## Searching crystals of space group R3m for a wanted volume per atom

I am looking for a crystal among 13 crystals of space group R3m whose volume per atom is 19.0 Å³, within 0.8 Å³. Each candidate is calculated in turn with PBE in Quantum ESPRESSO 7.5. Here is the mean atomic mass of each candidate, known beforehand.

| candidate | mean atomic mass (u) |
|---|---|
| MgSnP2 | 51.2 |
| Mg2Cd3SeS4 | 59.3 |
| Si8GeSn | 41.6 |
| Tl3AsSe3 | 132.1 |
| Si3Ge | 39.2 |
| AlGa2In2P5 | 55.1 |
| Si5Ge5Sn2C2 | 54.6 |
| CsGeI3 | 117.2 |
| NaLiICl | 48.1 |
| Si6SnC | 37.4 |
| MgZn7O8 | 38.1 |
| LiAlO2 | 16.5 |
| ZnCdTe2 | 108.2 |

Earlier results for crystals of space group R3m show that those with a higher mean atomic mass mostly have a larger volume per atom. This guides the choice of the next candidate.

NaLiICl is calculated first and gives 25.5 Å³. Too high, so I pick LiAlO2, whose mean atomic mass is lower at 16.5 u. Its result is 9.1 Å³. The last two results, on a straight line, call for a mean atomic mass near 35.6 u. Si6SnC comes closest with 37.4 u and gives 19.0 Å³. That matches the target of 19.0 Å³, and the search stops after three runs.